Finding the thickness of a film with (110) faces that sets the minimum direct gap of ZnS (zinc blende)

Question: at which thickness of a film with (110) faces does the minimum direct gap of ZnS (zinc blende) reach 4.400 eV, within 0.007 eV? We answer this with PBE0@PBE calculations in GPAW 26.7.0. Before these calculations, all structures had been relaxed with PBEsol. Only the settings 5.7, 9.5, 13.3 and 17 Å are available for runs.

Run 1 is at 13.3 Å and gives 4.293 eV. The value is below the target. To find the direction, a second run is made at 17 Å. The result is 4.262 eV.

That step moved away from the target. Going the other way, we try 9.5 Å. This gives 4.353 eV. The last step went the right way but not far enough. The next run is further on, at 5.7 Å. It gives 4.398 eV. That is close enough to 4.400 eV. We stop after four runs.

Here is the full list of runs. The order is the order in which they were made.

```
thickness (Å)  minimum direct gap (eV)
13.3                             4.293
17                               4.262
9.5                              4.353
5.7                              4.398
```